Which thickness of a film with (0001) faces gives MgSnO3 (R-3) a minimum direct gap of 3.173 eV, to within 0.010 eV? Calculations with LDA in GPAW 26.7.0 are used to find out. Consider only 4.6, 9.3, 13.9 and 18.6 Å, since runs at any other setting are not possible here.

We begin at 9.3 Å and obtain 3.286 eV.

The result exceeds the target. With only one run the direction is unknown, so we calculate at 18.6 Å as well and obtain 3.113 eV.

The target is bracketed by 9.3 Å and 18.6 Å. At 13.9 Å, inside this interval, the calculation gives 3.168 eV.

The value is accepted. In total, three runs were made.

The following table lists each run in turn, from first to last.

```
thickness (Å)  minimum direct gap (eV)
9.3                              3.286
18.6                             3.113
13.9                             3.168
```